### Target lattice parameter c for CsGaSeO (Pmm2): a search over pressure

The aim is to find the pressure at which CsGaSeO (Pmm2) has a lattice parameter c of 7.4824 Å, to within 0.0040 Å. I use SevenNet-l3i5 in SevenNet. Runs are available at 0, 1, 2 and 4 GPa and at no other settings.

I start at 4 GPa and obtain 7.4414 Å. So far the result is too low. Because pressure usually shortens the lattice parameters, the next run used 1 GPa. It gives 7.5020 Å.

The linear estimate from the last two runs is about 2.0 GPa. I run the closest setting, 2 GPa, and get 7.4799 Å. It matches the target of 7.4824 Å within the tolerance. Search complete.